We look for the biaxial strain in the (100) plane that brings the volume per atom of Mg2ZnHgO4 (P4/mmm) to 11.47 Å³, with a tolerance of 0.01 Å³, using PBEsol calculations in CP2K. The runs are restricted to 0, +0.5, +1 and +1.5 %, and no other settings can be used.

We start at +1.5 %, which gives 11.53 Å³.

The current value is too high, and stretching a crystal usually gives it more volume. This points towards +0.5 %, where the result is 11.42 Å³.

From a straight line through the two most recent points, the target lies near +0.95 %. At +1 %, the nearest available setting, the result is 11.47 Å³.

As this falls within the tolerance, we stop the search, having made three runs in total.